Which of 9 crystals of space group R-3m has a mean nearest-neighbour distance of 2.0973 Å, within 0.0300 Å? To answer this, I calculated the mean nearest-neighbour distance of one candidate after another with PET-MAD-S 1.6 in UPET 0.3.1. For all candidates, the mean atomic mass is known beforehand. The values are listed below.

| candidate | mean atomic mass (u) |
|---|---|
| CuAgSn | 96.71 |
| Zr4VC5 | 47.59 |
| HfTi2Nb2N5 | 53.01 |
| NaInBr4 | 76.24 |
| LiAlO2 | 16.48 |
| YNbC2 | 51.46 |
| InAgSe2 | 95.16 |
| Mg4GaSb | 48.12 |
| Ta2Nb3C5 | 70.07 |

Among crystals of space group R-3m, a higher mean atomic mass has mostly gone with a larger mean nearest-neighbour distance in earlier results, and I chose candidates accordingly.

1. The mean nearest-neighbour distance of NaInBr4, the first candidate, is 2.8008 Å.
2. The value is above the target. Moving to a lower mean atomic mass, I calculated LiAlO2, whose mean atomic mass is 16.48 u, and found 1.9538 Å.
3. Because this is too low, I picked Mg4GaSb next, with a higher mean atomic mass (48.12 u). The calculation yields 2.7473 Å.
4. To bring the result down, I turned to Zr4VC5, which has a lower mean atomic mass of 47.59 u. Its result is 2.2914 Å.

The closest value I obtained was 1.9538 Å, for LiAlO2. Taken together with the rule used to guide the search, the results so far place the mean atomic mass of the wanted crystal between 16.48 u and 47.59 u. Because none of the remaining untried candidates lies in that window, the search ends here without a match.